The aim is to determine at which biaxial strain in the (010) plane the minimum direct gap of Al2GaInO6 (Cm) reaches 3.317 eV, within 0.010 eV. This is addressed with calculations at the r2SCAN level in the unnamed plane-wave code. Calculations are available only at -0.8, 0, +0.8 and +1.6 %.

The search begins at 0 %, where the result is 3.173 eV.

The value is lower than the target. To establish which way to proceed, a second calculation is performed at -0.8 %, which yields 3.315 eV. The result meets the target of 3.317 eV within the tolerance, so the search stops after two runs.